Locating a target band gap among crystals that contain silicon

We want to find, among 10 crystals that contain silicon, one whose band gap is 6.014 eV to within 0.200 eV. Each candidate is calculated in turn with LDA in VASP 6.6.1. The crystal structures had been relaxed beforehand with PBEsol. For each candidate, the mean atomic mass is known in advance, as listed here.

```
candidate   structure  mean atomic mass (u)
Si2CO6             C2                 18.24
In3Si6N11        P4bm                 33.35
SiGeO4         C222_1                 27.45
TiSi2Ge3N8         Pm                 31.00
CrSi            P2_13                 40.04
HfSi4C5           R3m                 35.09
ZrNbSi2N4        Cmmm                 37.04
Si2Ge3SnN8         Pm                 36.06
Si3GeO8            C2                 23.74
CoAuSi2        Pmn2_1                 78.02
```

In earlier results for crystals that contain silicon, the mean atomic mass and the band gap mostly move in opposite directions, those with a higher mean atomic mass having a smaller band gap. We follow this trend in choosing.

A first calculation for HfSi4C5 yields a band gap of 1.171 eV. Since the result is too low, we move to Si2CO6, whose mean atomic mass of 18.24 u is lower. Its result is 6.087 eV. The result agrees with 6.014 eV within the tolerance, so this is the crystal that was sought.